Searching crystals that contain boron for a target minimum direct gap

Search over 11 crystals that contain boron. Target minimum direct gap: 3.440 eV within 0.100 eV. Each candidate is a separate r2SCAN+rVV10 calculation in VASP. Relaxation of the structures preceded these runs and used rev-vdW-DF2. Already available for all candidates: the mean atomic mass.

```
candidate        mean atomic mass (u)
Al3B5N8 (Pm)                       15
B6SbN5 (P-62m)                     21
AlBN2 (P-62m)                      16
BSbN2 (P-3m1)                      40
AlBN2 (P-3m1)                      16
GaB3P2N2 (R3m)                     24
AlGaBN3 (Cmcm)                     25
Al2GaBN4 (P3m1)                    24
B6AsN5 (P-62m)                     17
AlB5Sb6 (Pm)                       68
AlB5N6 (Amm2)                      14
```

Earlier results for crystals that contain boron show a trend. Those with a higher mean atomic mass mostly have a smaller minimum direct gap. This guides the choice of the next candidate. B6AsN5 is calculated first. It gives 1.217 eV. The result is below the target. AlB5N6 has a lower mean atomic mass (14 u) and is tried next. It gives 3.396 eV. This is the crystal that was looked for. The search ends here.